# Product of resistivity and mean free path among crystals of two elements

This search looks for a crystal among 11 crystals of two elements whose product of resistivity and mean free path comes to 11.833 ×10⁻¹⁶ Ω m², to within 0.200 ×10⁻¹⁶ Ω m². Each is calculated in turn with PBE in VASP.

For each candidate, volume per atom is already known from earlier calculations:

| candidate | structure | volume per atom (Å³) |
|---|---|---|
| TaW | CsCl type | 17.1 |
| VW | CsCl type | 14.6 |
| NiRu | P4/nmm | 12.4 |
| NiAu | P4/mmm | 14.4 |
| LuIn3 | Cu3Au type | 24.6 |
| LiAg3 | Imm2 | 17.3 |
| NbPd3 | I4/mmm | 15.6 |
| InMo | CsCl type | 18.2 |
| La3Sn | Cu3Au type | 32.1 |
| CaAg | CsCl type | 25.8 |
| CoRu | P-3m1 | 12.5 |

For crystals of two elements, a larger volume per atom has mostly gone with a larger product of resistivity and mean free path in earlier results. That trend steers the selection.

First candidate: CaAg. Product of resistivity and mean free path: 9.405 ×10⁻¹⁶ Ω m².

This lies below the target. A crystal with a larger volume per atom is tried next: La3Sn, at 32.1 Å³. The result is 11.726 ×10⁻¹⁶ Ω m².

This crystal is the one the search was looking for.